The question is at which pressure the density of KBiO2 (R-3m) reaches 7.17 g/cm³, within 0.03 g/cm³. I answered it with PBEsol calculations in the unnamed plane-wave code. Settings other than 0, 2.5, 5 and 7.5 GPa cannot be run.

Starting at 0 GPa gives 6.76 g/cm³. The value so far is too low. Since pressure raises the density, the next run was 5 GPa, which gave 7.18 g/cm³. That is close enough to 7.17 g/cm³, so no further runs are needed.